## Li8HfO6 (R-3): choosing the pressure to reach a target volume per atom

We want to find the pressure at which Li8HfO6 (R-3) has a volume per atom of 8.319 Å³, give or take 0.040 Å³. The runs use PBEsol in Quantum ESPRESSO. Only the settings 0, 3, 6, 9 and 12 GPa can be computed, and the search is restricted to these values.

A first run at 0 GPa yields 8.751 Å³. The result so far is too high, and pressure lowers the volume per atom. On that basis the search continues with 3 GPa, which returns 8.512 Å³. A linear estimate from the last two runs puts the target near 5.4 GPa. We run at 6 GPa, the closest setting available, and get 8.302 Å³. This is within the tolerance, so the search ends here.